## Number of layers required for a target minimum direct gap of HfS2 (CdI2 type)

Target: a minimum direct gap of 3.158 eV for HfS2 (CdI2 type), within 0.010 eV, set by number of layers. Runs use HSE06@PBE in GPAW 26.7.0. Structures had been relaxed with PBE+D3(BJ) before these calculations. Runs can be performed at 1, 2, 3 and 4 layers and at no other setting.

First run: 2 layers, with 3.041 eV. Since the result is too low and the direction is not yet known, a second run at 1 layer follows, giving 3.159 eV. The result is within the tolerance, so the search stops here, after two runs.